**Search for a target electron affinity among single layers**

Among 10 single layers, one with an electron affinity of 4.39 eV within 0.08 eV is sought. Candidates are calculated one after another using r2SCAN+rVV10 in VASP. Before these calculations, the structures had been relaxed using rev-vdW-DF2.

The table below lists the band gap of each candidate, taken from earlier calculations.

| candidate | band gap (eV) |
|---|---|
| MnCdCl4 | 3.157 |
| ZrSn2Se6 | 0.550 |
| PbBr2 | 3.237 |
| Sc2Ge2S5 | 1.181 |
| WTe2 | 1.211 |
| WS2 | 2.014 |
| WSe2 | 1.742 |
| Sb2Se3 | 1.028 |
| SnSe | 1.142 |
| VS2 | 0.483 |

Earlier results for single layers show that those with a larger band gap mostly have a smaller electron affinity. This trend guides the choice of candidates. The first candidate is VS2, with an electron affinity of 5.80 eV. As the result exceeds the target, the next candidate has a larger band gap. This is WS2, at 2.014 eV, which gives 3.90 eV. A straight line through the last two results places the target at a band gap of about 1.619 eV. Of the remaining candidates, WSe2 comes closest (1.742 eV) and gives 3.57 eV. The calculation for WSe2 contradicts the rule of thumb, moving the result away from the target. Other factors besides the band gap play a role, and the search continues. As the result falls short of the target, the next candidate has a smaller band gap. This is Sb2Se3, at 1.028 eV, which gives 4.36 eV. With its result inside the tolerance, this crystal is the one sought, and no further candidates are examined.